### Screening crystals that contain selenium for a target longitudinal speed of sound

The task is to find, among 9 crystals that contain selenium, a crystal with a longitudinal speed of sound of 3.48 km/s, within 0.03 km/s. Candidates are calculated one at a time with PET-OMAD-S in UPET. The table lists the volume per atom of the candidates, as obtained in earlier calculations.

\begin{tabular}{lr}
\hline
candidate & volume per atom (Å³) \\
\hline
AlInTl2Se4 (I-42m) & 26.26 \\
Cu2HgSiSe4 (I-42m) & 22.01 \\
ZnCdHgSe3 (Imm2) & 26.29 \\
Mg3Cd5Hg2Se8S2 (Pm) & 26.93 \\
KLiSe (P4/nmm) & 23.77 \\
Zn2TeSe (P-4m2) & 25.13 \\
Zn5SeS4 (Cm) & 19.81 \\
Zn4TeSe2S (C2/m) & 18.96 \\
In2Se3 (R-3c) & 25.45 \\
\hline
\end{tabular}

Earlier results for crystals that contain selenium show that a larger volume per atom mostly comes with a lower longitudinal speed of sound. This trend guides the choice of candidates.

First, Zn4TeSe2S is calculated. Its longitudinal speed of sound is 4.23 km/s.

The result is too high. The next candidate, Cu2HgSiSe4, has a larger volume per atom (22.01 Å³) and gives 3.92 km/s.

The linear estimate from the last two results is a volume per atom of about 26.34 Å³. ZnCdHgSe3, with 26.29 Å³, is the nearest remaining candidate. Its result is 3.48 km/s.

This lies inside the tolerance, which identifies this crystal as the one sought.